Out of 13 films that contain gallium, we wanted the one whose ionisation energy is 5.01 eV, give or take 0.10 eV. Each candidate was calculated in turn with HSE06, using VASP 6.6.1. The structures were not relaxed with the same method. That step had been done with PBEsol beforehand. We already have the band gap of each candidate from previous calculations. They are:

```
candidate,crystal structure,film,band gap (eV)
GdGaO3(11-20),–,"7 Å, Ga at the surface",3.149
GaCuTe2(110),I-42d,8.5 Å,1.598
Sc2GaInO6(10-10),P-3m1,8.7 Å,3.448
AlGaSbAs(11-20),P3m1,8.4 Å,1.790
Ga2PN(100),Pmn2_1,7.0 Å,2.951
GaIn2As2P(11-20),P3m1,6.2 Å,0.981
AlGa2Sb3(100),Imm2,6.5 Å,0.252
AlGa2In2P5(010),Imm2,7.9 Å,1.808
GaSb(110),–,"9 Å, Sb at the surface",1.183
GaAlN2(11-20),P3m1,9.4 Å,3.610
Sc2AlGaN4(110),P4/mmm,10.8 Å,1.532
AlGa2As3(11-20),P3m1,4.0 Å,2.363
AlGaSi2O7(001),–,"9 Å, Ga at the surface",5.768
```

The choice is guided by earlier results for films that contain gallium: in those, a larger band gap mostly came with a higher ionisation energy.

1. The first candidate is AlGa2In2P5(010), and its ionisation energy comes out at 5.72 eV.
2. This is more than the target, which points toward a smaller band gap. GaIn2As2P(11-20), with 0.981 eV, gives 5.42 eV.
3. The result is above the target. I therefore moved to a crystal with a smaller band gap, namely AlGa2Sb3(100) (0.252 eV), which gives 4.96 eV.

That is close enough to 5.01 eV, so the search stops with this crystal.